Screening crystals of the CsCl type for a target elastic constant C44

Which of 10 crystals of the CsCl type has an elastic constant C44 of 94.6 GPa, within 3.0 GPa? We calculate the elastic constant C44 one candidate at a time with PBEsol in the unnamed plane-wave code.

Earlier calculations provide the following volumes per atom for the candidates.

```
candidate,volume per atom (Å³)
ZrOs,17.1
LiLu,23.0
ThP,21.6
GaIn,22.0
HfOs,16.8
LaAl,26.4
ThGd,30.3
LuAg,21.5
TiOs,14.3
TaNb,17.6
```

We are guided by a trend from earlier results for crystals of the CsCl type: a larger volume per atom mostly comes with a lower elastic constant C44.

1. The first result, for ThGd, is 36.2 GPa.
2. The result is below the target. Next is LiLu, with a smaller volume per atom of 23.0 Å³, giving 32.4 GPa.
3. Against expectation, LiLu moved the result away from the target. The volume per atom is clearly only part of the picture, and we continue. Since the value falls short, we try TiOs, whose volume per atom is smaller at 14.3 Å³. It gives 126.6 GPa.
4. Drawing a straight line through the latest two results gives a volume per atom of about 17.3 Å³. We calculate ZrOs (17.1 Å³) and obtain 95.8 GPa.

The search ends here, since this crystal is the one that matches 94.6 GPa.